## Finding a crystal with a given effective electron mass among crystals that contain potassium

The task is to find which of 10 crystals that contain potassium has an effective electron mass of 0.392 mₑ, within 0.020 mₑ. For this, the effective electron mass of one candidate after another is calculated with PBE, using FLEUR MaX-R8.1. Before these calculations, the crystal structures had been relaxed with r2SCAN.

Before the search is started, the known values of minimum direct gap for the candidates are listed, taken from earlier calculations.

```
candidate     structure  minimum direct gap (eV)
RbKH2            P4/mmm                      2.8
KI            CsCl type                      3.7
K3Sb              Fm-3m                      0.8
K3Sb           P6_3/mmc                      0.5
K3NaH4             Pmmm                      3.0
K2Te       antifluorite                      2.2
KF            rock salt                      6.3
KCl           rock salt                      5.2
K2S        antifluorite                      2.6
KAgBr2            P-3m1                      2.4
```

The choice of candidates can be guided by earlier results for crystals that contain potassium. In those, the effective electron mass was mostly larger when the minimum direct gap was larger.

The first candidate is RbKH2, for which an effective electron mass of 0.522 mₑ is obtained.

A smaller minimum direct gap should bring the value down, so K3Sb (Fm-3m) is chosen, with 0.8 eV. Its result is 0.118 mₑ.

By a linear estimate through the last two points, a minimum direct gap of about 2.2 eV would be needed. Of the candidates not yet calculated, K2Te comes nearest, at 2.2 eV, and its result is 0.302 mₑ.

This result is too low, so a crystal with a larger minimum direct gap is chosen next: K2S, whose minimum direct gap is 2.6 eV. It gives 0.363 mₑ.

The search ends without a match. From the results obtained so far and the rule used to guide the search, the wanted crystal is expected to have a minimum direct gap between 2.6 eV and 2.8 eV, but none of the untried candidates falls in that range. The closest result, 0.363 mₑ, was obtained for K2S.